Tuning the mean nearest-neighbour distance of Sr3Fe2O6 (I4/mmm) by biaxial strain in the (110) plane

At what biaxial strain in the (110) plane does Sr3Fe2O6 (I4/mmm) attain a mean nearest-neighbour distance of 2.0981 Å, to within 0.0030 Å? Calculations with PBE in VASP 6.6.1 are used to answer this. Calculations are available only at the following settings: -2.4, -1.2, 0, +1.2 and +2.4 %.

Starting at 0 %, one obtains 2.1112 Å.

The result up to this point is too high. Given that stretching a crystal usually moves its atoms apart, the setting -2.4 % is examined next. It gives 2.0852 Å.

Drawing a straight line through the two most recent points, one expects the target at roughly -1.2 %. The run at -1.2 %, the nearest available setting, gives 2.0979 Å.

The result lies within the tolerance, so the search is concluded.